Among 8 crystals that contain hafnium, we want one whose formation energy comes to −1.190 eV/atom, within 0.100 eV/atom. The calculations use SevenNet-0 in SevenNet, one candidate at a time.

For every candidate, the mean atomic mass is known in advance:

\begin{tabular}{lrr}
\hline
candidate & structure & mean atomic mass (u) \\
\hline
Hf3TiO8 & P-4m2 & 59.3 \\
Hf2P & P-62m & 129.3 \\
Zr4HfO10 & I4/m & 46.9 \\
Zr2HfGeO8 & P-4m2 & 46.8 \\
HfTiSO & P3m1 & 68.6 \\
LiHf2BiO6 & P4/mmm & 66.9 \\
ZrHfAsC & P4/mmm & 89.2 \\
HfSi4Ge5 & I-4m2 & 65.4 \\
\hline
\end{tabular}

Earlier results for crystals that contain hafnium show that those with a higher mean atomic mass mostly have a higher formation energy. We use this to guide our choice.

Our first candidate, Hf3TiO8, gives −3.361 eV/atom.

The value is below the target. We move to a higher mean atomic mass and pick ZrHfAsC, with 89.2 u, which gives −0.586 eV/atom.

To bring the value down, we go to a crystal with a lower mean atomic mass: LiHf2BiO6, at 66.9 u. This gives −2.590 eV/atom.

That is too low, so next we try a crystal with a higher mean atomic mass: HfTiSO, whose mean atomic mass is 68.6 u. It gives −1.727 eV/atom.

This search ends without finding the crystal we wanted. According to the results so far and the rule we used to choose candidates, its mean atomic mass should lie between 68.6 u and 89.2 u. None of the untried candidates has a mean atomic mass in that range. Over all four runs, the closest result was the one for HfTiSO, at −1.727 eV/atom.